## Adjusting strain along [1-100] under uniaxial stress to obtain a given band gap for SnS2 (R-3m)

This section determines the strain along [1-100] under uniaxial stress at which SnS2 (R-3m) attains a band gap of 1.90 eV, within 0.02 eV, using HSE06+D3(BJ) calculations carried out in the unnamed code. Calculations are available at 0, +1.5, +3 and +4.5 % and at no other settings.

The first run, at 0 %, gives 2.16 eV. Too high a value from the first run, made at the end of the available range, leaves only one direction open. The next run therefore uses +3 % and gives 1.90 eV. This lies within the tolerance of the target, and the search ends after two runs.